Here the aim is to adjust the pressure until the lattice parameter a of MnGaNiPt (F-43m) comes within 0.0050 Å of 5.8776 Å. Each run is a calculation with PBEsol in VASP. The calculations can be carried out only at the following settings: 0, 4, 8 and 12 GPa.

The first run, at 4 GPa, gives 5.9114 Å. The value so far is too high. We know that pressure usually shortens the lattice parameters, so the next setting to try is 12 GPa. It gives 5.8425 Å. A linear estimate from the last two runs places the target near 7.9 GPa. The closest setting we can use is 8 GPa, and there the result is 5.8754 Å. This completes the search: 8 GPa gives 5.8754 Å, which meets the target. It took three runs in all.